**Identification of a crystal with a given bulk modulus from among crystals that contain selenium**

From 8 crystals that contain selenium, a crystal is to be identified whose bulk modulus is 70 GPa, within 2 GPa. The bulk modulus is obtained one candidate at a time from r2SCAN calculations in the unnamed plane-wave code.

Earlier calculations provide the volume per atom for every candidate, as shown below.

| candidate | volume per atom (Å³) |
|---|---|
| LuSe (rock salt) | 22.0 |
| Ca3VSe4 (Pm-3m) | 24.4 |
| K2SeBr6 (Fm-3m) | 32.2 |
| LaZnSbSe (P4/nmm) | 26.5 |
| Zn4Hg2Te3Se3 (P3m1) | 27.8 |
| Ge2SeS (P4/mmm) | 21.0 |
| Mg2Zn2SeS3 (P3m1) | 21.9 |
| Ga2CuPSeS (C222_1) | 20.2 |

The choice is guided by earlier results for crystals that contain selenium: where the volume per atom is larger, the bulk modulus mostly takes a smaller value.

The first crystal calculated is LuSe, with a result of 93 GPa.

As the value exceeds the target, the next candidate should have a larger volume per atom. This is LaZnSbSe, at 26.5 Å³, which gives 40 GPa.

A straight line through the last two results puts the target at a volume per atom of about 24.0 Å³. Of the crystals left, Ca3VSe4 comes nearest, with 24.4 Å³. It gives 56 GPa.

The search therefore ends without a match. On the evidence of the results so far and the rule that guided the search, the wanted crystal should have a volume per atom between 22.0 Å³ and 24.4 Å³, yet none of the untried candidates falls within that interval. The closest value obtained was that of Ca3VSe4, at 56 GPa.